For GeBiSbTe4 (I-4m2), the pressure giving a density of 6.62 g/cm³, to within 0.01 g/cm³, was sought through a series of calculations with PBE in VASP. The runs were restricted to the following settings: 0, 0.5, 1 and 2 GPa.

At 0 GPa, the starting point, the result was 6.54 g/cm³. It was known that pressure raises the density. As the value was too low, 1 GPa was chosen next, and it gave 6.69 g/cm³. The straight line through the two most recent results crossed the target near 0.53 GPa. At 0.5 GPa, the nearest available setting, the result was 6.62 g/cm³. This met the tolerance, and the search stopped after three runs.